We search 11 crystals that contain strontium for a shear modulus of 20 GPa, within 2 GPa. Each candidate is calculated in turn with MACE-MPA-0 in MACE. The table below lists the formation energy of each candidate from earlier calculations.

```
candidate,formation energy (eV/atom)
SrTiO2 (R3m),-2.4373
SrLiSn (P6_3/mmc),-0.5324
Sr2ZrHfP4 (Imma),-1.0699
Sr2TiIrO6 (P4/mbm),-2.5288
Sr2LaIrO6 (R-3),-2.4428
BaSrZr2O6 (Amm2),-3.3674
Sr2NbRuO6 (P4/mmm),-2.4840
Sr3Zr2SnO9 (P4/mmm),-3.0135
BaSrZrRuO6 (Pmmm),-2.6299
SrInSn (P6_3/mmc),-0.5160
SrInSn (Pnma),-0.5017
```

For crystals that contain strontium, a higher formation energy mostly goes with a lower shear modulus. The choice of candidate follows this.

The search begins with Sr2LaIrO6. The calculated shear modulus is 32 GPa.

The value is above the target, so we pick a higher formation energy. Sr2ZrHfP4 has -1.0699 eV/atom and gives 49 GPa.

For Sr2ZrHfP4, the value moved the wrong way. The formation energy is therefore not the only factor. The search goes on. To bring the value down, a crystal with a higher formation energy is chosen. This is SrInSn (Pnma) (-0.5017 eV/atom), which gives 14 GPa.

Linear estimate: a formation energy of about -0.5991 eV/atom. Nearest candidate left: SrLiSn, with -0.5324 eV/atom. Result: 19 GPa.

That is within the tolerance, so this crystal is the one sought. The search took four runs.